To find the biaxial strain in the plane normal to [001] at which Ag2S (Cmcm) has a band gap of 1.10 eV (within 0.01 eV), I ran a series of PBEsol calculations in the unnamed code. Runs are possible at -2.4, -0.35, 0 and +0.71 % and at no other settings.

At 0 %, the calculation gives 0.95 eV. That is too low, and a single run does not show which way to go, so the next run was at -2.4 %. It gave 1.09 eV. This meets the target within the tolerance. The search is complete after two runs.